Search among crystals of space group C2 for a set density

Among 12 crystals of space group C2, one with a density of 2.417 g/cm³ (tolerance 0.100 g/cm³) is sought. The density is calculated candidate by candidate using r2SCAN+D3(BJ)-ATM in the unnamed plane-wave code.

The candidates are listed below with their mean atomic mass, which is already known.

```
candidate	mean atomic mass (u)
Ga2Cu2SeS3	55.2
LuYCl6	59.6
Na3LiNb4O12	32.0
Ga4Cu2P2Se3S	61.4
In2Au2SeS3	99.8
W2MoSi3Ge3	85.1
Ti3MoSi2C6	30.6
In2Cu2SeS3	66.5
P4S3O3	26.8
Ga4Cu2P2SeS3	53.6
Si2SnO6	30.1
In2Ag2SeS3	77.6
```

In earlier results for crystals of space group C2, those with a higher mean atomic mass have mostly had a higher density. This trend, which holds for crystals of space group C2, is used to guide the choice. First, Ga2Cu2SeS3 is calculated: 4.794 g/cm³. Too high, so P4S3O3 is chosen next for its lower mean atomic mass of 26.8 u. Its result is 2.368 g/cm³. This is the crystal that matches 2.417 g/cm³, so the search finishes here.